The task is to find, among 8 crystals of four elements, a crystal with a maximum zone-centre phonon frequency without LO shift of 214.1 cm⁻¹, give or take 7.0 cm⁻¹. We compute the candidates one by one with WC in SIESTA. We already have the volume per atom of every candidate from earlier calculations. The table shows them.

```
candidate	structure	volume per atom (Å³)
SrCaPI	P4/mmm	30.2
SrCaPBr	P4/mmm	27.7
Al2GaInSe6	R3	22.3
BaSrPb2O6	Fm-3m	15.9
CaGaCuP2	I-4m2	17.8
GaIn3As3N	Pmm2	23.5
SrCaPCl	P4/mmm	26.4
MgZnTeSe	Pmm2	28.1
```

We use a trend from earlier results for crystals of four elements: where the volume per atom is larger, the maximum zone-centre phonon frequency without LO shift is mostly lower.

1. For SrCaPCl, the first candidate, the maximum zone-centre phonon frequency without LO shift is 252.8 cm⁻¹.
2. The value is above the target. We move to a larger volume per atom and try SrCaPBr (27.7 Å³), which gives 213.2 cm⁻¹.

The result meets the target of 214.1 cm⁻¹, so this is our crystal.